**A crystal with a target minimum direct gap from a set of crystals of space group Cm**

We screen 14 crystals of space group Cm for a minimum direct gap of 2.5 eV, within 0.2 eV, calculating one candidate after another with G0W0@PBE in VASP. The calculations use structures relaxed with PBEsol. The candidates, with their known mean atomic mass:

```
candidate    mean atomic mass (u)
Ga3AlAs4                     67.0
Al4As3P                      45.5
Al3SbAsP                     51.4
ScAl3Ga2N6                   29.1
AlGaB2N4                     21.8
GaAlP2                       39.7
AlGaInSb3                    96.1
Ga4SbAsP2                    67.2
Ga5InAs3P3                   65.1
AlGaIn2N4                    47.8
Y2SiGeO7                     35.5
Cs2Ge2I3Br3                 103.1
Ga2SiGeO7                    32.0
ZrHfPb2Se6                  115.8
```

Earlier results for crystals of space group Cm show that those with a higher mean atomic mass mostly have a smaller minimum direct gap, which guides the choice.

We start with Cs2Ge2I3Br3, which gives 1.0 eV. This is too low, so a crystal with a lower mean atomic mass is next: Ga4SbAsP2, at 67.2 u. It gives 0.8 eV. The result for Ga4SbAsP2 moved away from the target, against the rule of thumb, so the mean atomic mass does not decide alone. The search continues. To raise the result, GaAlP2 is chosen for its lower mean atomic mass of 39.7 u. It gives 2.4 eV. The result meets the target of 2.5 eV within tolerance, and the search ends with this crystal after three runs.